This section determines the pressure for which Hf2TiRuN4 (Pmmm) attains a volume per atom of 10.692 Å³, to within 0.010 Å³, using PBE calculations in VASP 6.6.1. Runs can be carried out only at 0, 2, 4 and 6 GPa, so the answer has to be found among these settings.

As a starting point, a run at 6 GPa yields 10.616 Å³.
So far the value is too low. Since pressure lowers the volume per atom, the next setting should lie on the side that corrects this, and 4 GPa was chosen. It gave 10.689 Å³.
This is within the tolerance, and the search ends here after two runs.